Problem: find one of 11 crystals that contain niobium with a mean nearest-neighbour distance of 2.2593 Å, allowing 0.0200 Å. Calculations use PET-MAD-S 1.6 in UPET 0.3.1, one candidate at a time.

The mean atomic mass is already known for each candidate:

| candidate | structure | mean atomic mass (u) |
|---|---|---|
| Nb2VCN2 | P3m1 | 46.13 |
| TiTaNbC3 | P3m1 | 59.63 |
| Ta2Nb3C5 | R-3m | 70.07 |
| Nb3Mo2N5 | R-3m | 54.07 |
| ZrHf2NbN4 | Cmmm | 74.64 |
| Nb2CN | P3m1 | 52.96 |
| Nb2W3Mo | P3m1 | 138.88 |
| Nb4P2O | P-6m2 | 64.22 |
| TaNbPd2 | Pccm | 121.67 |
| ScNbMo2 | P2/m | 82.44 |
| Ta2NbWC4 | R3m | 85.84 |

Earlier results for crystals that contain niobium show that those with a higher mean atomic mass mostly have a larger mean nearest-neighbour distance. This guides the choice of the next candidate.

The first candidate is Ta2Nb3C5. Its mean nearest-neighbour distance comes out as 2.2355 Å. This is too low, so a crystal with a higher mean atomic mass is tried next: ScNbMo2, whose mean atomic mass is 82.44 u. It gives 2.7835 Å. A linear estimate based on the last two runs points to a mean atomic mass of about 70.61 u. ZrHf2NbN4, at 74.64 u, is the nearest remaining choice and gives 2.2593 Å. This crystal is the one sought, and the search ends.